The task: find, among 8 crystals that contain aluminium, one with a volume per atom of 19.9 Å³, to within 0.4 Å³. Each candidate is calculated separately with LDA in SIESTA. We already have the mean atomic mass for all candidates. They are listed here.

```
candidate,structure,mean atomic mass (u)
Al6As5P,P3m1,47.29
Ga3AlAs4,Cm,66.98
AlAgSe2,I-42d,73.20
Al2CuAgTe4,Ama2,91.97
LiAl2Cu,Heusler,31.11
ScAl2Ag3O6,C2/m,43.21
AlSiPS,P3m1,29.53
Al2Pd,P-62m,53.46
```

Earlier results for crystals that contain aluminium give a useful rule. A higher mean atomic mass mostly comes with a larger volume per atom. So the mean atomic mass guides the choice. We start with Al2CuAgTe4. The result is 28.3 Å³. This is too high. So the next crystal should have a lower mean atomic mass. We take Al2Pd, with mean atomic mass 53.46 u. It gives 14.6 Å³. From a straight line through the two most recent points, a mean atomic mass of about 68.36 u is expected to meet the target. Among those left, Ga3AlAs4 (66.98 u) is nearest, and its result is 22.5 Å³. The search ends here without a match. The results so far and the search rule place the wanted mean atomic mass between 53.46 u and 66.98 u. No untried candidate falls in that range. The closest result is that of Ga3AlAs4, at 22.5 Å³.